The pressure required for a target density in Co3Au3Sn2 (R3m)

To locate the pressure that brings the density of Co3Au3Sn2 (R3m) to 13.21 g/cm³ (tolerance 0.03 g/cm³), we carried out a series of LDA calculations with VASP. Calculations are available only at the following settings: 0, 2, 4 and 6 GPa.

An initial calculation at 0 GPa yields 12.84 g/cm³. It is known that pressure raises the density. As the value so far was too low, the search moved to 4 GPa, where the result was 13.22 g/cm³. The result is within the tolerance, so no further runs were required.